## How to screen films with (100) faces for a target ionisation energy

Using LDA in GPAW, we will calculate the ionisation energy of 11 films with (100) faces one by one until we find one at 5.24 eV, allowing a deviation of 0.10 eV. The table below collects the mean nearest-neighbour distance for all candidates, known from earlier calculations.

```
candidate	crystal structure	film	mean nearest-neighbour distance (Å)
GeTe(100)	–	12 Å, Ge at the surface	2.735
CuAsS(100)	Pnma	5.6 Å	2.205
Li2Bi2Se3S(100)	Imm2	5.6 Å	2.583
TiNbO4(100)	P-42_1m	9.4 Å	1.875
Bi2Se3(100)	Pnma	5.8 Å	2.726
Zn3SeS2(100)	Imm2	3.8 Å	2.234
HfTiO4(100)	I-4m2	5.8 Å	1.876
AlIn2SbAs2(100)	Imm2	4.3 Å	2.515
MgZnF4(100)	Cmmm	9.7 Å	1.938
NaAlSi(100)	–	8 Å, Al at the surface	2.656
BeGaAgS3(100)	P-1	14.6 Å	2.168
```

Since earlier results for films with (100) faces show that a larger mean nearest-neighbour distance mostly comes with a lower ionisation energy, the mean nearest-neighbour distance gives us a hint about where to look. To start, we calculate Li2Bi2Se3S(100) and obtain 5.07 eV. That falls short, so the next candidate is AlIn2SbAs2(100), with a smaller mean nearest-neighbour distance of 2.515 Å. Its result is 5.27 eV. That value is close enough to the target of 5.24 eV, and this crystal is the one the search was after. It took two runs.